### Picking from crystals of two elements by band gap

11 crystals of two elements. Looking for a band gap of 1.539 eV (within 0.100 eV). One calculation per candidate, revPBE+D3 in GPAW.

The table lists the mean nearest-neighbour distance for each candidate. These values come from earlier calculations.

| candidate | structure | mean nearest-neighbour distance (Å) |
|---|---|---|
| KNa | CsCl type | 4.154 |
| ZnTe | wurtzite | 2.633 |
| InN | wurtzite | 2.168 |
| AlAs | wurtzite | 2.466 |
| In2S3 | R-3c | 2.559 |
| ZnS | wurtzite | 2.320 |
| GaN | zinc blende | 1.979 |
| InAs | wurtzite | 2.649 |
| AlN | wurtzite | 1.896 |
| AlP | zinc blende | 2.371 |
| GaN | wurtzite | 1.979 |

We pick using a trend seen before in crystals of two elements. Those with a larger mean nearest-neighbour distance mostly have a smaller band gap. The trend is not assumed beyond crystals of two elements.

First candidate: AlP. Band gap: 1.653 eV.

The value is too high. With a larger mean nearest-neighbour distance of 2.466 Å, AlAs is next and gives 1.815 eV.

Wrong direction with AlAs, despite its mean nearest-neighbour distance. Keep searching. Over target, so larger mean nearest-neighbour distance next. Candidate ZnTe, mean nearest-neighbour distance 2.633 Å. Result: 1.446 eV.

This crystal is the one we wanted. Search done after three runs.